Problem: find the thickness of a film with (110) faces for which the calculated band gap of LaSO (Cmce) lies within 0.020 eV of 2.490 eV. Method: r2SCAN+D3(BJ), in the unnamed code. Only the following settings are available for runs: 5.4, 8, 10.7 and 13.4 Å.

The run at 13.4 Å comes first and gives 2.076 eV.
An initial calculation at the limit of the range gave a value below the target. Only settings in one direction are therefore left, and 10.7 Å follows with 2.187 eV.
Still short of the target, we go on in the same direction to 8 Å, which yields 2.303 eV.
Not far enough yet. The next setting along the same direction is 5.4 Å, and it gives 2.491 eV.
That is within the tolerance, and the search is complete.

The following table gathers each run mentioned above, arranged in the order in which it was made.

```
thickness (Å)  band gap (eV)
13.4                   2.076
10.7                   2.187
8                      2.303
5.4                    2.491
```